Finding the biaxial strain in the (0001) plane that gives C (R-3m) a chosen mean nearest-neighbour distance

Calculations with LDA in CP2K 2026.2 seek the biaxial strain in the (0001) plane at which the mean nearest-neighbour distance of C (R-3m) equals 1.411 Å, within 0.002 Å. The possible settings are -1.6, -0.8, 0, +0.8 and +1.6 %. Values between them were not calculated.

The search starts at -1.6 %. This gives 1.389 Å. So far the value was too low. The search moved to -0.8 % because stretching a crystal usually moves its atoms apart. This run gave 1.400 Å.

The last two runs define a straight line. It meets the target at about 0.00 %. The next run is at 0 %, the nearest setting. The result is 1.412 Å. The value is within the tolerance of the target, so the search stopped.